At which biaxial strain in the (100) plane does the volume per atom of SiSn3 (P-4m2) equal 30.11 Å³, within 0.07 Å³? The question is answered by PET-OMAD-S calculations in UPET 0.3.1. No settings other than -4.5, -3, -1.5 and 0 % are accessible to calculation.

The search begins at 0 %, where the result is 30.65 Å³. At this stage the result was too high. It is known that stretching a crystal usually gives it more volume. Accordingly, the search moved to −3 %, where the calculated value was 29.65 Å³. A linear estimate from the last two runs places the target near −1.6 %. The closest available setting is −1.5 %, which gives 30.12 Å³. This satisfies the tolerance. In total the search comprised three runs.

In order of execution, the runs were as follows.

```
strain (%)  volume per atom (Å³)
0                          30.65
−3                         29.65
−1.5                       30.12
```